At which pressure does the minimum direct gap of BaCaHfTiO6 (I-4) reach 2.915 eV, within 0.009 eV? We answer this with LDA calculations in Quantum ESPRESSO. Our choice is restricted to 0, 2.5, 5, 7.5 and 10 GPa, because these are the only settings at which a run can be done.

We start at 7.5 GPa and obtain 2.952 eV. That is too high, and from a single run we cannot tell which way to go. A second run at 5 GPa gives 2.910 eV. Since this lies within the tolerance, we stop here. By interpolation, the setting for exactly 2.915 eV is about 5.30 GPa.